The aim is to find which of 10 crystals that contain oxygen has a minimum direct gap of 4.1 eV, within 0.1 eV. The minimum direct gap is calculated with PBE in VASP 6.6.1, one candidate at a time.

From earlier calculations, the candidates have the following formation energies.

| candidate | structure | formation energy (eV/atom) |
|---|---|---|
| ZrHfSi2O8 | Pmmm | −2.761 |
| BeO | rock salt | −2.282 |
| AlAuMo2O8 | P2 | −1.756 |
| Li6MoSiO8 | Pm | −2.327 |
| TaCuO3 | Cmcm | −1.972 |
| BaSrTiSnO6 | Pmmm | −2.660 |
| ZnGeO2 | R-3m | −0.925 |
| HfPb4O6 | R-3c | −1.597 |
| YScO3 | Pnma | −3.556 |
| ZrO2 | P4_2/nmc | −3.423 |

The choice is guided by earlier results for crystals that contain oxygen: where the formation energy is higher, the minimum direct gap is mostly smaller.

1. First, BaSrTiSnO6 is calculated: 2.8 eV.
2. Too low, so we move to a lower formation energy: ZrO2, with −3.423 eV/atom, gives 4.1 eV.

The result is within tolerance, and the search ends with this crystal after two runs.